**Identifying a crystal with a required Young's modulus among crystals of space group P6/mmm**

Which of 10 crystals of space group P6/mmm has a Young's modulus of 59.85 GPa within 10.00 GPa? To answer this, candidates were calculated one after another using PBEsol as implemented in SIESTA. The following table lists, for each candidate, the volume per atom established in earlier calculations.

```
candidate,volume per atom (Å³)
YH2Cl,16.2
WSe3,32.4
WB2,8.7
LuH2Cl,14.8
ScH2Cl,13.0
TaB2,9.0
WO3,15.1
CdCu5,13.4
LiZnC12,11.6
MgB2,9.7
```

Among crystals of space group P6/mmm, a larger volume per atom has in earlier results mostly gone with a lower Young's modulus. The selection of candidates was guided accordingly.

The first candidate is LiZnC12, for which the Young's modulus comes out at 171.03 GPa. Since the result is too high, a candidate with a larger volume per atom was selected, namely YH2Cl (16.2 Å³), which gives 61.34 GPa. This is the crystal sought, identified after two runs.